The question is at which thickness of a film with (001) faces the work function of MoSi2 (I4/mmm) reaches 4.598 eV, within 0.002 eV. Calculations with LDA in GPAW 26.7.0 answer it. The permitted settings are 3.9, 7.8, 11.7 and 15.6 Å. Runs at other settings are not possible.

Run one is at 7.8 Å. It gives 4.595 eV. The value is too low. One run gives no direction. The second run, at 11.7 Å, yields 4.599 eV. The target is met at 11.7 Å. The value there is 4.599 eV. The search used two runs.